At which shear strain between [11-20] and [0001] does the maximum zone-centre phonon frequency without LO shift of NbN (WC type) reach 578 cm⁻¹, within 3 cm⁻¹? This section answers the question with HSE06 calculations in the unnamed code. Calculations are available only at 0, +1.2, +2.4 and +3.6 %.

A first calculation at +1.2 % yields 572 cm⁻¹. The value falls short of the target, but one run alone does not reveal the direction to go. A second run at +2.4 % gives 586 cm⁻¹. The neighbouring settings +1.2 % and +2.4 % give results on either side of 578 cm⁻¹, both outside the tolerance. No setting in the search satisfies it. The best available is +1.2 %, with 572 cm⁻¹, while a linear estimate puts the target at about +1.7 %.